**Searching films that contain zinc for a given surface energy**

The question is which of 12 films that contain zinc has a surface energy of 0.769 J/m², within 0.040 J/m². I calculated the surface energy with PBE in the unnamed plane-wave code, one candidate at a time. Here is the mean nearest-neighbour distance for each candidate, taken from earlier calculations:

\begin{tabular}{lrrr}
\hline
candidate & crystal structure & film & mean nearest-neighbour distance (Å) \\
\hline
ZnCuS2(11-20) & P3m1 & 7.5 Å & 2.236 \\
Mg2ZnO3(010) & Immm & 8.6 Å & 2.119 \\
MgZn2Te3(11-20) & P3m1 & 8.9 Å & 2.656 \\
TiZn2Ni2Au(110) & P4mm & 6.3 Å & 2.510 \\
MgZnCdO3(11-20) & P3m1 & 4.7 Å & 1.941 \\
ZnCdTe2(11-20) & P3m1 & 9.0 Å & 2.695 \\
ZnCdO2(110) & P4/mmm & 11.5 Å & 2.208 \\
ZnBe3TeSe2S(010) & Cm & 15.2 Å & 2.219 \\
Zn3GeO4(11-20) & R3m & 5.1 Å & 1.899 \\
ZnSnN2(100) & Pca2\_1 & 5.9 Å & 1.970 \\
K4ZnP2(11-20) & R-3m & 14.2 Å & 2.799 \\
Zn3CdSe2S2(11-20) & P3m1 & 10.0 Å & 2.398 \\
\hline
\end{tabular}

Looking at earlier results for films that contain zinc, those with a larger mean nearest-neighbour distance tend to have a lower surface energy. I used that to pick candidates.

First up: MgZn2Te3(11-20), with a surface energy of 0.243 J/m². Since the result is below the target, I picked a crystal with a smaller mean nearest-neighbour distance, ZnBe3TeSe2S(010) with 2.219 Å, and got 0.562 J/m². A straight-line fit to the last two points suggests a mean nearest-neighbour distance of about 1.935 Å. That makes MgZnCdO3(11-20) (1.941 Å) the best remaining pick, and it comes out at 1.185 J/m². From the last two results, a linear estimate gives a mean nearest-neighbour distance of about 2.127 Å. Of the remaining crystals, Mg2ZnO3(010) is nearest with 2.119 Å. Its result is 0.779 J/m². This one meets the target of 0.769 J/m², so the search ends here after four runs.